Which of 15 crystals of space group R3m has an elastic constant C13 of 225.2 GPa, within 2.0 GPa? Candidates were calculated one after another with MACE-MPA-0 in MACE.

Values of the volume per atom from earlier calculations are available for all candidates and are collected in the table below.

```json
[
  {"candidate": "AlGa4As5", "volume per atom (Å³)": 23.58},
  {"candidate": "Ge4SeS7", "volume per atom (Å³)": 20.29},
  {"candidate": "Li4CdAu2Sn", "volume per atom (Å³)": 17.43},
  {"candidate": "Zn5Te4S", "volume per atom (Å³)": 27.97},
  {"candidate": "AlGa4P5", "volume per atom (Å³)": 20.86},
  {"candidate": "Si8SnC", "volume per atom (Å³)": 19.79},
  {"candidate": "Al5P4N", "volume per atom (Å³)": 18.65},
  {"candidate": "ScInCdO4", "volume per atom (Å³)": 14.22},
  {"candidate": "Mg2Zn2Te3Se", "volume per atom (Å³)": 30.65},
  {"candidate": "Al3CoCu3", "volume per atom (Å³)": 12.94},
  {"candidate": "SrSnO2", "volume per atom (Å³)": 19.17},
  {"candidate": "Mg2ZnCdTe4", "volume per atom (Å³)": 33.85},
  {"candidate": "Al4As3P", "volume per atom (Å³)": 22.66},
  {"candidate": "AlGa4N5", "volume per atom (Å³)": 11.47},
  {"candidate": "ZrHf2NbO8", "volume per atom (Å³)": 10.94}
]
```

For crystals of space group R3m, earlier results indicate that the elastic constant C13 is mostly lower where the volume per atom is larger. This served as a guide in the search.

For ScInCdO4, the first candidate, the calculated elastic constant C13 is 80.6 GPa.

Next, ZrHf2NbO8 was chosen for its smaller volume per atom of 10.94 Å³, since the previous value was too low. It yields 226.6 GPa.

With this result within the tolerance, the crystal meets the target of 225.2 GPa, and no further candidates were examined.